At which biaxial strain in the (10-10) plane does the Fermi velocity of TaVCN (P3m1) reach 2.71 ×10⁵ m/s, within 0.01 ×10⁵ m/s? This is answered here by calculations with PBEsol in Quantum ESPRESSO. Keep in mind that runs exist only for 0, +1.5, +3 and +4.5 %, so the answer must be one of these settings.

The first run, at 0 %, gives 2.90 ×10⁵ m/s. The search began at one boundary of the settings, where the value proved too high. Moving to the only side left, it tries +3 % and finds 2.71 ×10⁵ m/s. This meets the target within the tolerance, and the search stops after two runs.